### Screening crystals that contain oxygen by shear modulus

Our search covers 15 crystals that contain oxygen. The target is a shear modulus of 26.39 GPa with a tolerance of 5.00 GPa. Each step is one calculation with r2SCAN in the unnamed code.

Earlier calculations provide a useful starting point. The table lists the volume per atom of every candidate.

```
candidate	structure	volume per atom (Å³)
Rb2CuAuO2	C2/m	25.49
TiSnO4	Pmmm	11.27
ReO3	ReO3 type	13.15
Sc2AlGaO6	R3	10.19
ZnCdO2	R3m	13.89
BaTi2PbO6	Fm-3m	12.47
MgHf2ZnO6	R3	11.50
LaTaO4	P2/c	13.81
AlGaO3	R3c	9.04
BaO	NiAs type	20.54
SnPbO3	cubic perovskite	13.54
Ba2AlOsO6	Fm-3m	12.39
Li3Ag5O4	C2/m	14.74
Ga2InCuO4	P-6m2	11.77
Y2Au2SO3	Pm	18.24
```

Among crystals that contain oxygen, a larger volume per atom has mostly gone with a lower shear modulus in earlier results. This helps us decide which candidate to try.

First in line is Li3Ag5O4. The calculated shear modulus is 10.84 GPa. Too low. To bring the value up, we move to a smaller volume per atom. The next candidate is ReO3 with 13.15 Å³, and it gives 139.67 GPa. Drawing a straight line through the last two results, we expect the target near a volume per atom of 14.55 Å³. The closest remaining candidate is ZnCdO2 at 13.89 Å³, and it gives 23.69 GPa. That value is near enough to the target, and we stop here with this crystal.